### Which of the films that contain germanium had the wanted work function

We looked among 12 films that contain germanium for one whose work function came to 4.35 eV, within 0.07 eV, calculating one candidate after another with PBE in GPAW. The table below shows the mean nearest-neighbour distance for every candidate, taken from earlier calculations.

| candidate | crystal structure | film | mean nearest-neighbour distance (Å) |
|---|---|---|---|
| GeSn(10-10) | NiAs type | 7.1 Å | 2.877 |
| BaScSiGe(010) | Amm2 | 4.3 Å | 2.752 |
| PdIrGe(100) | P4/nmm | 9.7 Å | 2.466 |
| Co2SiGe(001) | P2_1 | 9.1 Å | 2.299 |
| SiGePbC(11-20) | R3m | 5.8 Å | 2.091 |
| NiGe(010) | Pnma | 5.2 Å | 2.335 |
| ZnRhIrGe(110) | F-43m | 8.6 Å | 2.561 |
| WMoSi3Ge(010) | Amm2 | 9.2 Å | 2.548 |
| ZrTiSi2Ge2(110) | F222 | 4.4 Å | 2.554 |
| Ru2SiGe(001) | P2_1 | 9.6 Å | 2.417 |
| ScAuGe(110) | half-Heusler | 8.9 Å | 2.684 |
| HfVGe(001) | I4/mmm | 14.4 Å | 2.654 |

The choice of candidates drew on a pattern seen earlier in films that contain germanium: where the mean nearest-neighbour distance was larger, the work function was mostly smaller.

First came Co2SiGe(001), and its work function turned out to be 4.49 eV. Since the value was above the target, NiGe(010) was tried next, with a larger mean nearest-neighbour distance of 2.335 Å. The result was 4.45 eV. The value was too high, pointing to a larger mean nearest-neighbour distance. The next candidate, Ru2SiGe(001) with 2.417 Å, gave 4.52 eV. The result for Ru2SiGe(001) moved away from the target, against the rule of thumb, so the mean nearest-neighbour distance was not all that counted. The search went on. With the result too high, the next pick was PdIrGe(100), whose mean nearest-neighbour distance was larger at 2.466 Å. It gave 4.91 eV. Contrary to the rule of thumb, PdIrGe(100) took the value further from the target. The mean nearest-neighbour distance alone did not decide the outcome, and the search continued. Since the value was above the target, HfVGe(001) was tried next, with a larger mean nearest-neighbour distance of 2.654 Å. The result was 3.17 eV. A linear estimate from the last two results pointed to a mean nearest-neighbour distance of roughly 2.527 Å. The closest candidate left was WMoSi3Ge(010) (2.548 Å), which gave 4.31 eV. This was the crystal in question, since its value lay within the tolerance of the target.